The aim was a transverse strain of 0.244 % for Si7Sn3 (I-4m2), within 0.050 %, by varying the strain along [001] under uniaxial stress. Calculations used PBEsol in VASP 6.6.1. Only -1.5, -0.75, +0.75 and +1.5 % are available as settings for the runs.

Starting at -1.5 %, we obtain 0.465 %.

The current result is too high. Because a crystal that is stretched in one direction usually shrinks across it, the search moved to -0.75 %, which gave 0.228 %. The search stops here, since the result matches 0.244 % within the tolerance.